# Searching crystals that contain indium for a wanted Young's modulus

This search asks which of 13 crystals that contain indium reaches a Young's modulus of 97.09 GPa, within 10.00 GPa. We use PBE in VASP and calculate one candidate at a time.

For each candidate, the formation energy is known from previous calculations. These values are collected here.

```
candidate,structure,formation energy (eV/atom)
Al2GaIn3N6,P31m,-0.395
ScInN2,P-3m1,-0.787
Ga3In2P5,Imm2,-0.327
AlIn2N3,I-4m2,-0.336
Al2InAsP2,P3m1,-0.424
YIn2N3,Immm,-0.376
AlGaInSb3,P3m1,-0.120
Al3InSb3As,R3m,-0.193
InCuSe2,P6_3/mmc,-0.281
Sc2InN3,I4/mmm,-1.132
Sc2AlInN4,Cmmm,-1.068
GaIn2Sb3,Imm2,-0.128
InAgO2,R-3m,-0.931
```

A useful guide here comes from earlier results for crystals that contain indium. In these, a higher formation energy is mostly found together with a lower Young's modulus, and we chose candidates accordingly.

First we calculate Sc2InN3, which gives 303.20 GPa. We need to bring the value down, so the next crystal should have a higher formation energy. We pick Al2InAsP2 (-0.424 eV/atom) and get 95.62 GPa. That matches the target of 97.09 GPa, and so this crystal is the one sought. The search took two runs in total.